The runs below search for the strain along [0001] under uniaxial stress that gives LaYAl2O6 (R32) a mean nearest-neighbour distance of 2.0103 Å, allowing 0.0005 Å either way. They were done with PBE in Quantum ESPRESSO 7.5. Calculations exist at -2, -1, 0, +1 and +2 %. Settings in between were not run.

The first run, at 0 %, gives 2.0055 Å. The value so far is too low. Since stretching a crystal usually moves its atoms apart, the next run uses +1 %, which gives 2.0079 Å. From a straight line through the last two points, the target lies at about +2.0 %. The run at +2 %, which is closest to that, gives 2.0105 Å. The result is within the tolerance, so the search stops here.

Below, the runs described in this section are gathered in one table, kept in the order in which they were made.

```
strain (%)  mean nearest-neighbour distance (Å)
0                                        2.0055
1                                        2.0079
2                                        2.0105
```